# Search over pressure for the density of SrAl2Si2 (P-3m1)

For SrAl2Si2 (P-3m1), the pressure is sought at which the density equals 3.020 g/cm³ to within 0.010 g/cm³. The runs are done with PBE+D3 in CP2K. Runs are available only at 0, 1.5, 3 and 6 GPa.

The first run, at 0 GPa, gives 2.953 g/cm³. It is known that pressure raises the density. The value so far being too low, 3 GPa was chosen next and gave 3.090 g/cm³. A linear estimate from the last two results puts the target near 1.5 GPa. The closest setting is 1.5 GPa, which gives 3.023 g/cm³. This lies within the tolerance of the target, so the search ends.

The runs described above are collected below in chronological order.

```
pressure (GPa),density (g/cm³)
0,2.953
3,3.090
1.5,3.023
```